# The mean nearest-neighbour distance of Si2GeO6 (C222) as a function of biaxial strain in the (100) plane

The study seeks the biaxial strain in the (100) plane at which Si2GeO6 (C222) has a mean nearest-neighbour distance of 1.611 Å, within 0.001 Å. We run rigid-ion Morse in LAMMPS to find it. Runs are available at -1, 0, +1 and +2 % and at no other setting.

The search begins at 0 %, which gives 1.615 Å.

It is known that stretching a crystal usually moves its atoms apart. As the present result is too high, the search continues with -1 % and finds 1.610 Å.

This falls inside the tolerance, and no further run is needed.